The task is to identify which of 10 manganese-doped crystals has a substitution energy within 0.050 eV of 1.681 eV, calculating the substitution energy with PBE in GPAW for one candidate at a time.

The candidates and their distances to the site's neighbours, as obtained in earlier calculations, are as follows.

| candidate | crystal structure | defect | mean distance to neighbours (Å) |
|---|---|---|---|
| Ga2NiS4 | – | Mn-doped, sheet, cell of 28 atoms | 2.3620 |
| Cd3SeS2 | P3m1 | Mn-doped, cell of 36 atoms | 2.5231 |
| MoSiGe | I4mm | Mn-doped, cell of 27 atoms | 2.6464 |
| Ge5Sn | P3m1 | Mn-doped, cell of 24 atoms | 2.4484 |
| ZnCd2S3 | P3m1 | Mn-doped, cell of 24 atoms | 2.4541 |
| MgFeB4 | P6/mmm | Mn-doped, cell of 24 atoms | 2.4176 |
| Mo | bcc | Mn-doped, cell of 32 atoms | 2.7327 |
| YGa5Co | P4/mmm | Mn-doped, cell of 28 atoms | 2.4903 |
| HfC | rock salt | Mn-doped, cell of 32 atoms | 2.2705 |
| WMoSi2Ge2 | P4mm | Mn-doped, cell of 24 atoms | 2.6472 |

For manganese-doped crystals, earlier results indicate that the substitution energy is mostly lower where the distance to the site's neighbours is larger. The choice of candidates follows this trend.

1. First, Mn-doped WMoSi2Ge2 is calculated. Its substitution energy is 0.371 eV.
2. To bring the value up, Mn-doped Ga2NiS4 is chosen for its smaller distance to the site's neighbours of 2.3620 Å. It yields 0.488 eV.
3. That is too low, so a crystal with a smaller distance to the site's neighbours comes next: Mn-doped HfC, with a distance to the site's neighbours of 2.2705 Å. It gives 3.687 eV.

After three runs, the search ends without a match. The results and the guiding rule place the required distance to the site's neighbours between 2.2705 Å and 2.3620 Å, but no untried candidate falls in that interval. The nearest value came from Mn-doped Ga2NiS4, with 0.488 eV.